Goal: a formation energy of -0.56 eV/atom, within 0.02 eV/atom. Candidates: 9 crystals of space group P4mm that contain germanium. Method: LAK in VASP 6.6.1, one candidate per run.

Each candidate's volume per atom has been calculated before. The values are listed below.

| candidate | volume per atom (Å³) |
|---|---|
| TiTaV2Ge2 | 15.59 |
| ZrTaV2Ge2 | 16.53 |
| Ca2LaGeP | 33.79 |
| W2Mo2Si7Ge | 13.75 |
| HfTaV2Ge2 | 16.27 |
| CoPtSiGe | 13.88 |
| Ti2GePbO6 | 13.84 |
| CoRuSiGe | 13.13 |
| CoPdSiGe | 13.79 |

Earlier results for crystals of space group P4mm that contain germanium show that a larger volume per atom mostly goes with a lower formation energy. This guides the choice.

1. We start with CoPdSiGe. The result is 0.01 eV/atom.
2. Above the target. Next candidate: ZrTaV2Ge2, with a larger volume per atom of 16.53 Å³. Result: -0.55 eV/atom.

So this is the crystal we were looking for.